A crystal with a density of 9.98 g/cm³, within 0.30 g/cm³, was searched for among 11 crystals that contain niobium. To this end, the density was computed with MACE, using MACE-MPA-0, for one candidate at a time.

For each candidate, the mean atomic mass is already known and is given in the table below.

| candidate | structure | mean atomic mass (u) |
|---|---|---|
| TaNbWAsP2 | Cm | 99.1 |
| Nb2W5 | C2/m | 157.9 |
| TaNb3As2P2 | Cm | 83.9 |
| ZrHf2NbS8 | P-4m2 | 66.5 |
| NbVN2 | Pmm2 | 43.0 |
| Lu2NbAlO7 | Cm | 52.9 |
| Ta3NbC4 | C2/c | 85.5 |
| HfTaNbN3 | Cm | 82.4 |
| NbSnPb2S6 | P4/mmm | 81.8 |
| TiNbAsC | P4/mmm | 56.9 |
| HfNb3 | P2/m | 114.3 |

For crystals that contain niobium, earlier results indicate that the density is mostly higher when the mean atomic mass is higher. This relation was applied in selecting the candidates.

Initially, NbSnPb2S6 was calculated, and its density was found to be 5.61 g/cm³. This result is too low, so a crystal with a higher mean atomic mass was chosen next: HfNb3, whose mean atomic mass is 114.3 u. It gave 9.89 g/cm³. Since this result lies within the tolerance, the search was concluded with this crystal.